### Search among crystals that contain cadmium for a crystal with a given minimum direct gap

This search looked for a crystal among 11 crystals that contain cadmium whose minimum direct gap was 1.113 eV to within 0.200 eV. Each candidate was calculated separately with HSE06@PBE in GPAW. The crystal structures had been relaxed with PBEsol before these calculations.

Each candidate is listed below with its mean atomic mass, which was known before the search.

| candidate | structure | mean atomic mass (u) |
|---|---|---|
| Cd3SeS2 | Cm | 80.1 |
| MgZnCd2Te4 | P3m1 | 103.1 |
| MgCdSn2As4 | I-4 | 84.2 |
| Zn8Cd2TeSeS8 | Pm | 60.5 |
| MgCdTe2 | P3m1 | 98.0 |
| ZnCd5S6 | R3 | 68.3 |
| ZnCd2SeS2 | P3m1 | 72.2 |
| Cd6Te3Se2S | Pm | 103.9 |
| SrCd2F6 | P-3m1 | 47.4 |
| Cd4Si2GeSnN8 | P1 | 50.6 |
| Cd3Se3O10 | P2_1 | 45.9 |

Earlier results for crystals that contain cadmium showed that those with a higher mean atomic mass mostly had a smaller minimum direct gap. This guided the choice of candidates. The search began with MgCdTe2, whose minimum direct gap came out as 2.111 eV. The result was above the target, so the next candidate had a higher mean atomic mass. This was Cd6Te3Se2S (103.9 u), which gave 1.176 eV. With a result within the tolerance around the target of 1.113 eV, this crystal was taken as the match after two runs.